I sought, among 11 crystals that contain gold, a crystal with a longitudinal speed of sound of 3.052 km/s within 0.050 km/s. The longitudinal speed of sound was computed with PET-OMat-S in UPET 0.3.1, one candidate at a time. I list here the mean atomic mass of the candidates, a quantity already available for all of them.

<table>
<tr><th>candidate</th><th>mean atomic mass (u)</th></tr>
<tr><td>CoAuSn2 (P3m1)</td><td>123.3</td></tr>
<tr><td>YScGaAu (F-43m)</td><td>100.1</td></tr>
<tr><td>AuSnSb (P2_13)</td><td>145.8</td></tr>
<tr><td>GaAuO2 (R-3m)</td><td>74.7</td></tr>
<tr><td>Fe3Au (Cu3Au type)</td><td>91.1</td></tr>
<tr><td>AuPO2 (R-3m)</td><td>65.0</td></tr>
<tr><td>ZrHfAl2Au2 (P-62m)</td><td>119.6</td></tr>
<tr><td>YAu3 (Cu3Au type)</td><td>170.0</td></tr>
<tr><td>Co2CuAuSn2 (P-3m1)</td><td>102.6</td></tr>
<tr><td>In2AgAuPd2 (P-6m2)</td><td>124.6</td></tr>
<tr><td>In7Au4Bi (Amm2)</td><td>150.0</td></tr>
</table>

My choice is guided by earlier results for crystals that contain gold, in which those with a higher mean atomic mass mostly show a lower longitudinal speed of sound.

1. I began with ZrHfAl2Au2, for which the longitudinal speed of sound comes out as 4.404 km/s.
2. The result is above the target. Moving to a higher mean atomic mass, I took YAu3, at 170.0 u, which gives 3.042 km/s.

The calculation for YAu3 gives 3.042 km/s, which satisfies the target. I needed two runs in all.